Search over biaxial strain in the (001) plane for the target volume per atom of Zn5CdSe3S3 (Cm)

Runs with Stillinger-Weber in LAMMPS 22 Jul 2025 determine at which biaxial strain in the (001) plane the volume per atom of Zn5CdSe3S3 (Cm) equals 21.86 Å³, within 0.02 Å³. Only the settings -1.5, -1, -0.5 and 0 % are available for runs.

We start at 0 % and obtain 22.20 Å³.

The current result is too high, and stretching a crystal usually gives it more volume. The next run therefore uses -0.5 % and yields 22.07 Å³.

A straight line through the last two runs reaches the target at about -1.31 %. The nearest available setting is -1.5 %, which gives 21.82 Å³.

Between -1.5 % and -0.5 % the result crosses the target, so we run at -1 % and get 21.94 Å³.

The target of 21.86 Å³ lies between the results for -1.5 % and -1 %, which are neighbouring settings, but neither result falls within the tolerance. The closest is -1.5 %, with 21.82 Å³. A straight line between the two results reaches the target at about -1.33 %.

The table below lists all runs described above in the order in which they were made.

```
strain (%)  volume per atom (Å³)
0                          22.20
-0.5                       22.07
-1.5                       21.82
-1                         21.94
```